We had 12 crystals that contain lithium and wanted one with a longitudinal speed of sound of 7.0 km/s, give or take 0.2 km/s. Each candidate took its own LDA calculation in SIESTA, one after the other. The table below gave the mean atomic mass of each candidate, known before the search started.

| candidate | mean atomic mass (u) |
|---|---|
| LiInS2 (P3m1) | 46.5 |
| LiGa2Ni (Heusler) | 51.3 |
| CsLiSe (P4/nmm) | 72.9 |
| Li2CuSn (F-43m) | 49.0 |
| LiCdN (half-Heusler) | 44.5 |
| Li3ICl2 (I4/mmm) | 36.4 |
| LiSc2Co (Heusler) | 38.9 |
| NaLi5P2 (P3m1) | 15.0 |
| Li2InPb (Heusler) | 84.0 |
| LiNbO3 (R3c) | 29.6 |
| NaLi5Sb2 (P3m1) | 37.7 |
| BaLi2S2 (P-3m1) | 43.1 |

Earlier results for crystals that contain lithium showed that those with a higher mean atomic mass mostly had a lower longitudinal speed of sound. We used that to guide the choice.

We started with LiGa2Ni, which gave 5.2 km/s. It was too low, so we went for a crystal with a lower mean atomic mass. That was LiNbO3, at 29.6 u, and it came out at 6.9 km/s. That matched the target of 7.0 km/s, and the search ended after two runs.